# Search over biaxial strain in the (010) plane for a target maximum atomic spin moment in FeNiB (Fmmm)

The aim is to find the biaxial strain in the (010) plane at which the maximum atomic spin moment of FeNiB (Fmmm) reaches 1.69 μB, within 0.01 μB. This is determined by calculations with PBE in GPAW 26.7.0. Runs can be carried out at -3, -2, -1 and 0 % and at no other settings.

Starting at 0 % gave 1.84 μB.
A value that was too high was obtained with the first run, which used an extreme setting. Settings on one side only are left to be tried. -1 % was run next and yielded 1.79 μB.
Joining the last two results by a straight line puts the target at roughly -3.0 %. At -3 %, the nearest available setting, the result was 1.69 μB.
This is within the tolerance of the target, and the search was ended after three runs.

All runs described above are listed in the following table in the order in which they were carried out.

```
strain (%),max. spin moment of an atom (μB)
0,1.84
-1,1.79
-3,1.69
```